Task: find the biaxial strain in the (001) plane at which the density of Ge2SiN4 (Cc) reaches 5.14 g/cm³, within 0.01 g/cm³. Calculations use PBEsol in VASP 6.6.1. The available settings are limited to -1.5, -0.75, 0, +0.75 and +1.5 %, and no runs are possible in between.

Starting at +1.5 %, the result is 4.98 g/cm³. The result so far is too low, and stretching a crystal usually lowers its density. On that basis the search continues with +0.75 %, which returns 5.03 g/cm³. Fitting a straight line to the last two results puts the target near -0.90 %. A run at -0.75 %, the nearest available setting, yields 5.14 g/cm³. This agrees with the target within tolerance, which ends the search.